Using r2SCAN+rVV10 in the unnamed plane-wave code, I search for the pressure that gives Ca2GeSnF8 (P4mm) a density of 4.62 g/cm³, with a tolerance of 0.02 g/cm³. Only the following settings can be used for a run: 0, 1, 2, 3 and 4 GPa.

The run at 0 GPa comes first and gives 4.27 g/cm³. At this point the result was too low. It is known that pressure raises the density, so the next run used 1 GPa and gave 4.37 g/cm³.

Still short of the target, I go further in the same direction, to 3 GPa, which gives 4.54 g/cm³. Drawing a straight line through the last two points, I expect the target at about 3.9 GPa. The run at 4 GPa, the nearest setting, gives 4.61 g/cm³. With that, the target is met and no further runs are needed.